# Which of the crystals of space group P-3m1 comes closest to the wanted mean nearest-neighbour distance

The goal is a crystal with a mean nearest-neighbour distance of 2.60 Å, within 0.02 Å, from among 13 crystals of space group P-3m1. Each candidate is computed separately using PBE in VASP 6.6.1. Known values of mean atomic mass for the candidates are listed below.

| candidate | mean atomic mass (u) |
|---|---|
| V4Ga2PN | 48.52 |
| Sr2Li2Mg2O5 | 28.88 |
| ZrNb2CN2 | 52.84 |
| Ni5Te8 | 101.10 |
| FePt2 | 148.67 |
| CaMn2As2 | 59.96 |
| Ni2Bi3 | 148.87 |
| CuAuSb2 | 126.01 |
| Cd3SeS2 | 80.05 |
| VCuS2 | 44.65 |
| SnPb2S3 | 104.88 |
| IrMo | 144.09 |
| NiCu3Ir2 | 105.63 |

The choice is guided by earlier results for crystals of space group P-3m1. In these, a higher mean atomic mass mostly accompanies a larger mean nearest-neighbour distance.

Starting with CuAuSb2, the result is 2.73 Å. To bring the value down, a candidate with a lower mean atomic mass is taken: Ni5Te8, at 101.10 u. The result is 2.61 Å. The result matches the target of 2.60 Å within the tolerance. This crystal is the one looked for.